**Matching a target lattice parameter a in CdSe (zinc blende) by varying the pressure**

The task is set for CdSe (zinc blende). At which pressure does its lattice parameter a come to 5.99 Å, within 0.01 Å? Calculations with LDA+SOC in VASP 6.6.1 are used to answer this. The runs are limited to 0, 1, 2, 3 and 4 GPa.

The search is started at 0 GPa. The result is 6.03 Å.

The present value is too high. The side to search is set by a known relation: pressure usually shortens the lattice parameters. Accordingly 1 GPa is used. It yields 5.99 Å.

This is within the tolerance, and the search ends.